**Finding the pressure at which Al4Sb2AsP (Pmm2) reaches a target lattice parameter b**

At which pressure does the lattice parameter b of Al4Sb2AsP (Pmm2) reach 7.98 Å, within 0.01 Å? Calculations with LDA in GPAW should answer this. The available settings are 0, 2, 4 and 8 GPa, and no others.

At 0 GPa, the result is 8.23 Å.

So far the result is too high. We know that pressure usually shortens the lattice parameters. That points to 4 GPa, which gives 8.09 Å.

The linear estimate from the last two runs is about 7.1 GPa. The closest available setting is 8 GPa, and it gives 7.97 Å.

Close enough to the target of 7.98 Å. The search ends after three runs.